Here is how I found the biaxial strain in the (0001) plane at which ZnSiN2 (P3m1) has a band gap of 0.597 eV, to within 0.010 eV. All runs were done with PBEsol in GPAW 26.7.0. Bear in mind that the calculations can be set up at -0.75, 0, +0.75 and +1.5 % and at no other settings.

The first setting was 0 %, with a result of 0.737 eV.

Since the result was too high and one point alone gives no direction, I added a run at +0.75 %, which came out at 0.672 eV.

Drawing a straight line through the last two results puts the target at roughly +1.62 %. The closest setting I could use was +1.5 %, and there the result was 0.602 eV.

Since this lies within the tolerance, the search was complete after three runs.

Here are all the runs I just described, in the order I made them:

```
strain (%),band gap (eV)
0,0.737
0.75,0.672
1.5,0.602
```